For ScAlGa2O6 (R3), I look for the biaxial strain in the (0001) plane at which the band gap comes to 4.122 eV, within 0.020 eV, using PBEsol in Quantum ESPRESSO. The available runs cover -3, -2, -1 and 0 %, with nothing in between.

At -1 %, the first run comes out at 4.278 eV. The value lies above the target. To find the direction, I add a run at -3 %, which gives 4.548 eV. The linear estimate from the last two runs puts the target at about +0.2 %. At 0 %, the closest setting I can use, the value is 4.115 eV. This meets the target 4.122 eV within the tolerance, so no further runs are needed.

You can find every run from above in this table, kept in the order in which I made them.

| strain (%) | band gap (eV) |
|---|---|
| -1 | 4.278 |
| -3 | 4.548 |
| 0 | 4.115 |